Target: a volume per atom of 34.423 Å³ for K5AuAs2 (P6_3/mmc), within 0.060 Å³. The setting to vary is the biaxial strain in the (10-10) plane. All runs use PBEsol in VASP 6.6.1. Only -0.8, 0, +0.8 and +1.6 % can be used. Other settings are not available for runs.

First run: at +0.8 %, the value is 34.000 Å³. The value so far is too low. It is known that stretching a crystal usually gives it more volume. The next setting is therefore +1.6 %. It gives 34.382 Å³. That is close enough to 34.423 Å³. No further runs are needed.